### The Young's modulus across crystals of space group P3m1 and the search for a chosen value

Calculations with MACE-MPA-0 in MACE 0.3.16 are used to search 11 crystals of space group P3m1 for one whose Young's modulus comes to 173.87 GPa, allowing a deviation of 10.00 GPa, with one candidate calculated at a time. As a starting point, the table below collects the volume per atom of each candidate, as obtained in earlier calculations.

| candidate | volume per atom (Å³) |
|---|---|
| NbMoSiC | 13.017 |
| Zn4TeSeS2 | 23.258 |
| AlCoAg | 14.345 |
| FeCo2Ni | 11.272 |
| Mn2HgS3 | 24.048 |
| TiVCN | 9.222 |
| Co3Ni2Pd | 11.824 |
| BaSr2Ti2SnO9 | 13.005 |
| Hg3Te2Se | 35.099 |
| Ga3As2P | 22.678 |
| ZrHfCN | 12.445 |

Among crystals of space group P3m1, a larger volume per atom has mostly gone together with a lower Young's modulus in earlier results, which provides a guide for the search. For the first candidate, Zn4TeSeS2, the result is 60.32 GPa. Since this is too low, a crystal with a smaller volume per atom is taken next: AlCoAg, with a volume per atom of 14.345 Å³, which gives 100.92 GPa. Because the value is below the target, TiVCN is tried next, since its volume per atom of 9.222 Å³ is smaller. It returns 371.93 GPa. A linear estimate from the two latest results gives a volume per atom of about 12.966 Å³ for the target, and BaSr2Ti2SnO9, which at 13.005 Å³ comes nearest among the remaining crystals, gives 238.25 GPa. From a straight line through the last two results, the target should correspond to a volume per atom of roughly 14.827 Å³, and the nearest remaining candidate, NbMoSiC with 13.017 Å³, gives 180.62 GPa. This crystal thus meets the target of 173.87 GPa, which concludes the search.